## Finding the strain along [100] under uniaxial stress that gives Co2SiGe (Pmc2_1) a chosen uniaxial stress

At which strain along [100] under uniaxial stress does the uniaxial stress of Co2SiGe (Pmc2_1) reach 1.03 GPa, within 0.10 GPa? Calculations with PET-OMat-S in UPET 0.3.1 answer this. Calculations are available only at -1.6, -0.8, +0.8 and +1.6 %.

Starting at +0.8 %, the value is 0.65 GPa. So far the result is too low, and more stretching needs more tensile stress. The search therefore continues with +1.6 %, giving 1.05 GPa. That lies close enough to the target of 1.03 GPa, and the search stops here. By interpolation, the value 1.03 GPa itself lies at about +1.560 %.